For LiZnSb (P6_3mc), the strain along [010] under uniaxial stress is to be found at which the mean nearest-neighbour distance comes to 2.701 Å ± 0.002 Å. Each setting is calculated with LDA in SIESTA. The possible settings for a run are limited to -2.4, -1.2, 0, +1.2 and +2.4 %, so the answer has to be found among these values.

Starting at −1.2 %, the result is 2.679 Å. The present result is too low, and stretching a crystal usually moves its atoms apart. This points to 0 % as the next setting. There the value comes out at 2.691 Å. The last two runs, joined by a straight line, point to roughly +1.0 %. The closest setting that can be used is +1.2 %, and it yields 2.696 Å. From the last two results a linear estimate of +2.4 % follows. The nearest available setting to this is +2.4 %, which gives 2.702 Å. The result lies close enough to the target of 2.701 Å, and the search stops after four runs.